We search 11 crystals of space group P3m1 for a longitudinal speed of sound of 6.582 km/s, within 0.060 km/s, running PET-OMAD-S in UPET on a single candidate at each step. The table below collects the mean nearest-neighbour distance of the candidates from earlier calculations.

```
candidate,mean nearest-neighbour distance (Å)
MgZn2S3,2.34
HfMoPC,2.30
HfMoCN,2.18
Ta2NbMoC2,2.15
Zn2Hg2TeS3,2.44
NbMo2CN2,2.16
MgBeCdS3,2.28
HfTaV2N4,2.11
InBP2,2.12
HfNb3Si2C6,1.99
AlWN2,1.89
```

For crystals of space group P3m1, earlier results indicate that the mean nearest-neighbour distance and the longitudinal speed of sound mostly move in opposite directions. The search therefore picks candidates by their mean nearest-neighbour distance. The search begins with Ta2NbMoC2. Its longitudinal speed of sound comes out at 5.478 km/s. This is too low, so the next candidate has a smaller mean nearest-neighbour distance: HfNb3Si2C6, at 1.99 Å. It gives 6.587 km/s. That identifies the crystal in question, which ends the search after two runs.